Searching crystals of space group Pm-3m that contain arsenic for a wanted transverse speed of sound

Among 12 crystals of space group Pm-3m that contain arsenic, we look for one that reaches a transverse speed of sound of 2.003 km/s, within 0.080 km/s, calculating each candidate with PET-OMAD-S in UPET. For each candidate, the mean nearest-neighbour distance is already known from earlier calculations:

| candidate | mean nearest-neighbour distance (Å) |
|---|---|
| Y4Bi3As | 3.06 |
| LaSc3As4 | 2.82 |
| Sc4As3P | 2.69 |
| Sn4SbAs3 | 2.91 |
| Sc4Sb3As | 2.86 |
| Sc4AsP3 | 2.65 |
| La4AsP3 | 3.02 |
| Zr4AsN3 | 2.41 |
| La4As3P | 3.05 |
| Sc4SbAs3 | 2.76 |
| Sn4AsP3 | 2.78 |
| Y4BiAs3 | 2.94 |

Among crystals of space group Pm-3m that contain arsenic, a larger mean nearest-neighbour distance mostly goes with a lower transverse speed of sound, as earlier results show. The search uses this to choose its candidates. The search starts with Zr4AsN3, whose transverse speed of sound comes out as 3.802 km/s. The result lies above the target. We therefore turn to Sn4SbAs3, whose mean nearest-neighbour distance of 2.91 Å is larger, and obtain 2.001 km/s. That matches the target of 2.003 km/s, and the search stops after two runs.